## Dependence of the volume per atom of AlGa2InP4 (P-4m2) on strain along [001] under uniaxial stress

The search described here concerns the strain along [001] under uniaxial stress at which the volume per atom of AlGa2InP4 (P-4m2) attains 21.792 Å³, allowing a deviation of 0.020 Å³. It relies on calculations with PBEsol, run in VASP 6.6.1. Only the settings 0, +1.5, +3 and +4.5 % are accessible to calculation.

An initial calculation at +1.5 % yields 21.543 Å³. It is known that stretching a crystal usually gives it more volume. As the value at this stage is too low, the search proceeds to +3 %, which gives 21.658 Å³. A straight line through the last two runs reaches the target at about +4.7 %. The nearest available setting is +4.5 %, which gives 21.779 Å³. The target is thereby reached within the tolerance, and the search closes after three runs.